The question here is which share of Sb replaced by As brings the mean nearest-neighbour distance of InSb (wurtzite) to 2.75 Å, with a tolerance of 0.01 Å. The runs were done with MACE-MPA-0 in MACE 0.3.16. The set of possible settings is limited to 0, 33.3, 66.7, 83.3 and 100 %.

Our first run is at 66.7 %. It yields 2.71 Å. Too low so far, and with one point the direction is unknown. The run at 100 % gives 2.68 Å. A linear estimate from the last two runs puts the target near 22 %. We run at 33.3 %, the closest setting available, and get 2.75 Å. The result lies within the tolerance, and the search is done after three runs.